At which share of Mn replaced by Mo does the lattice parameter a of VMn (CsCl type) reach 2.907 Å, within 0.003 Å? We answer this with MACE-MPA-0 calculations in MACE. Only the settings 0, 6.25, 12.5 and 25 % are available for runs.

The search begins at 0 %, with a result of 2.875 Å. The first run uses a setting at the end of the available range and gives a value that is too low. Only settings on one side remain, so the next run uses 12.5 %, which gives 2.906 Å. The result matches the target of 2.907 Å within the tolerance, and the search stops after two runs.